### Finding the thickness of a film with (001) faces that gives La2SO6 (C2/c) the wanted electron affinity

This page tracks a search: what thickness of a film with (001) faces brings the electron affinity of La2SO6 (C2/c) to 1.37 eV, to within 0.01 eV? The calculations use LDA in CP2K 2026.2. All structures come from a prior relaxation with PBE. The workflow accepts only 4, 8.1, 12.1 and 16.1 Å as settings, so the answer has to come from this list.

We start at 12.1 Å and get 1.09 eV. Since the value is too low and one point gives no direction, we add a run at 8.1 Å, which yields 1.15 eV. The direction is right but the step falls short. A run at 4 Å gives 1.37 eV. That hits the target. The search ends at 4 Å with 1.37 eV, after three runs.